Screening crystals of space group Imm2 that contain germanium for a specified minimum direct gap

Which of 12 crystals of space group Imm2 that contain germanium has a minimum direct gap of 1.03 eV, to within 0.05 eV? To answer this, the minimum direct gap is calculated with PBE in GPAW for one candidate at a time.

The table below lists the volume per atom of each candidate, taken from earlier calculations.

```
candidate  volume per atom (Å³)
Si4Ge5Sn                 23.428
Si4GeSn                  23.310
ZrTi2GeO8                11.055
SiGe2                    22.678
SiGeSn2O8                10.730
HfTi2GeO8                11.038
Si2Ge                    21.540
Si2Ge3Sn                 24.351
Ge2N2O                   14.331
Si3Ge                    21.254
Si5Ge                    21.015
SiGe5                    23.287
```

Previous results for crystals of space group Imm2 that contain germanium indicate that the minimum direct gap is mostly smaller where the volume per atom is larger. This relation informs the selection. The search begins with ZrTi2GeO8, whose minimum direct gap is calculated to be 1.49 eV. The result lies above the target. A candidate with a larger volume per atom is therefore selected, namely Si5Ge, at 21.015 Å³, and its calculation yields 1.05 eV. With this value, the crystal meets the target of 1.03 eV and the search is complete after two runs.